# Finding a wanted formation energy among crystals that contain titanium

The task is to find, among 14 crystals that contain titanium, a crystal with a formation energy of −1.23 eV/atom, within 0.10 eV/atom. Each candidate is calculated in turn with PBEsol in VASP.

The table below gives the known mean atomic mass of each candidate.

```
candidate,structure,mean atomic mass (u)
TiTaGe2,P4/mmm,93.52
TiAlIr,I4mm,89.02
Ti2CuS4,spinel,41.07
Ti2Ta3Si2C3,R3m,73.08
KLaTi2O6,Fm-3m,36.97
NaTiNCl,R3m,30.08
TiNb,Cmmm,70.39
Hf3TiC4,Pm-3m,78.92
HfTi2SiO8,Pmm2,35.86
Mg2HfTiO6,R3,37.10
TiAlPtRu,P4mm,92.75
Ti3Nb2N5,R-3m,39.94
ZrTiNi2,Heusler,64.12
ZrTi2N3,Immm,38.16
```

For crystals that contain titanium, earlier results suggest a simple guide: a higher mean atomic mass usually comes with a higher formation energy.

First up is ZrTiNi2. Its formation energy is −0.34 eV/atom.

That is too high, so the next candidate should have a lower mean atomic mass: Ti2CuS4, with 41.07 u. It gives −1.23 eV/atom.

Ti2CuS4 gives −1.23 eV/atom, which meets the target of −1.23 eV/atom. We needed two runs to get there.